For Mn2BiSbO6 (R3), the task is to tune the biaxial strain in the (0001) plane until the mean nearest-neighbour distance is 2.0207 Å, within 0.0010 Å. Each setting is calculated with PBEsol in VASP. We can run the calculation at 0, +0.75, +1.5 and +2.25 %, but not at settings between these values.

A first run at 0 % yields 2.0175 Å. Our current value was too low. Physics helps here: stretching a crystal usually moves its atoms apart. That fixes the side of the next setting, +0.75 %, and the run there gave 2.0230 Å. No available setting meets the tolerance. The neighbours 0 % and +0.75 % bracket the target of 2.0207 Å, yet both miss it. Of the two, +0.75 % comes closest with 2.0230 Å, and interpolating linearly between them puts the target near +0.44 %.